From a set of 10 crystals that contain hydrogen, a crystal with an effective electron mass of 3.84 mₑ (tolerance 0.10 mₑ) is sought. The calculations are carried out with LDA in CP2K, for one candidate at a time. All structures used here were previously relaxed with HSE06+D3. The following table lists the minimum direct gap of the candidates, taken from previous calculations.

```
candidate,structure,minimum direct gap (eV)
H15C14SO,P-1,0.881
HgH4C3NCl2,P-1,2.771
PbH9C3Cl,P2_1/m,4.131
H7C11N,P2_1/c,2.189
TeH27C17,P-1,2.132
H2C5S2N2,P2_1/c,1.793
H27C17S,P-1,2.649
H3SeC4,P2_1/c,2.524
SnH9C3Cl,P2_1/m,4.942
PH2C8SF3,P-1,1.825
```

Previous results for crystals that contain hydrogen suggest that the effective electron mass is mostly smaller when the minimum direct gap is larger, and the candidates are chosen accordingly.

SnH9C3Cl is taken as the starting candidate, and its effective electron mass is found to be 0.66 mₑ. This lies below the target. With its smaller minimum direct gap of 1.825 eV, PH2C8SF3 is calculated next and gives 3.81 mₑ. With this result inside the tolerance, the crystal sought has been found after two runs.